Screening of crystals of space group P-43m that contain nitrogen for a specified formation energy

Which of the 14 crystals of space group P-43m that contain nitrogen has a formation energy of -1.3967 eV/atom, within 0.0800 eV/atom? To answer this, candidates were calculated one after another with PET-MAD-S 1.6 in UPET.

The mean atomic mass of every candidate is known in advance and is given in the following table.

\begin{tabular}{lr}
\hline
candidate & mean atomic mass (u) \\
\hline
In4PN3 & 66.53 \\
LiZnN & 28.78 \\
GaAl3N4 & 25.84 \\
Au4NF & 136.81 \\
AlIn3N4 & 53.43 \\
In4As3N & 87.26 \\
Y3AlN4 & 43.72 \\
Cu4SnN4 & 47.66 \\
Ga3InN4 & 47.50 \\
In4AsN3 & 72.03 \\
ScAl3N4 & 22.74 \\
Mg4HfN4 & 36.86 \\
InB3N4 & 25.41 \\
TiAl3N4 & 23.11 \\
\hline
\end{tabular}

For crystals of space group P-43m that contain nitrogen, previous calculations indicate that those with a higher mean atomic mass mostly also have a higher formation energy, and the next candidate was chosen on this basis.

We began with Ga3InN4, for which the formation energy was calculated to be -0.4891 eV/atom.

The result lies above the target. The next candidate, ScAl3N4, has a lower mean atomic mass (22.74 u) and gave -1.6105 eV/atom.

Linear estimation from the two most recent results points to a mean atomic mass of about 27.46 u. Among the remaining crystals, LiZnN, with 28.78 u, is closest and gave -0.3655 eV/atom.

Since the value was too high, TiAl3N4 was calculated next, its mean atomic mass of 23.11 u being lower. The result was -1.5239 eV/atom.

Since the value was too low, GaAl3N4 was calculated next, its mean atomic mass of 25.84 u being higher. The result was -1.3973 eV/atom.

This crystal thus satisfies the target of -1.3967 eV/atom and concludes the search.